### How to pick, from crystals that contain magnesium, a crystal with a chosen band gap

Which of 10 crystals that contain magnesium has a band gap of 3.8 eV, within 0.1 eV? We calculate the band gap with PBE in FLEUR MaX-R8.1, one candidate at a time. The geometry of each crystal comes from an earlier relaxation with PBEsol, a separate method. Here is the mean atomic mass of each candidate, known before the search begins.

```json
[
  {"candidate": "MgSiN2 (P3m1)", "mean atomic mass (u)": 20.1},
  {"candidate": "BaMg2Sb2 (P-3m1)", "mean atomic mass (u)": 85.9},
  {"candidate": "MgZnH2F2 (Cmmm)", "mean atomic mass (u)": 21.6},
  {"candidate": "MgCd6O7 (C2/m)", "mean atomic mass (u)": 57.9},
  {"candidate": "MgH2 (rutile)", "mean atomic mass (u)": 8.8},
  {"candidate": "MgHfTiPbO6 (F-43m)", "mean atomic mass (u)": 55.4},
  {"candidate": "LuMg2 (cubic Laves)", "mean atomic mass (u)": 74.5},
  {"candidate": "MgI2 (P6_3/mmc)", "mean atomic mass (u)": 92.7},
  {"candidate": "MgCdSe2 (I-42d)", "mean atomic mass (u)": 73.7},
  {"candidate": "MgZn2Hg (Heusler)", "mean atomic mass (u)": 88.9}
]
```

For crystals that contain magnesium, earlier results suggest that a higher mean atomic mass usually goes with a smaller band gap. This helps us decide which candidate to try.

First up is MgZnH2F2, for which we obtain 1.1 eV. To bring the value up toward the target, we try MgH2, with a lower mean atomic mass of 8.8 u. The result is 3.7 eV. This crystal matches the target closely enough, and the search is complete.